# Adjusting biaxial strain in the (0001) plane to set the mean nearest-neighbour distance of HfS2 (CdI2 type)

The aim was a mean nearest-neighbour distance of 2.5080 Å for HfS2 (CdI2 type), with a tolerance of 0.0007 Å, reached by varying the biaxial strain in the (0001) plane. All runs were done in VASP 6.6.1 at the LDA level. Runs were available for -1, -0.5, 0, +0.5 and +1 %, and only for these.

The first run, at 0 %, gave 2.5113 Å. −1 % was run next and gave 2.5042 Å. It lay on the side indicated by physics, since stretching a crystal usually moves its atoms apart and the value so far had been too high.

A straight line through the last two runs reached the target at about −0.46 %. The nearest available setting was −0.5 %, which gave 2.5077 Å. This was within the tolerance, and the search ended after three runs.

The table below lists each run described above, in chronological order.

| strain (%) | mean nearest-neighbour distance (Å) |
|---|---|
| 0 | 2.5113 |
| −1 | 2.5042 |
| −0.5 | 2.5077 |